The question is at which biaxial strain in the (0001) plane the density of Na3LiS4 (P-3m1) reaches 2.097 g/cm³, within 0.008 g/cm³. I answered it with PBEsol calculations in GPAW 26.7.0. I can only run it at -2.4, -1.2, 0, +1.2 and +2.4 %.

Starting at -1.2 %, I got 2.140 g/cm³.
Right now the value is too high. Since stretching a crystal usually lowers its density, I moved to 0 %. The value there is 2.098 g/cm³.
That is close enough to the target of 2.097 g/cm³, and I stopped there.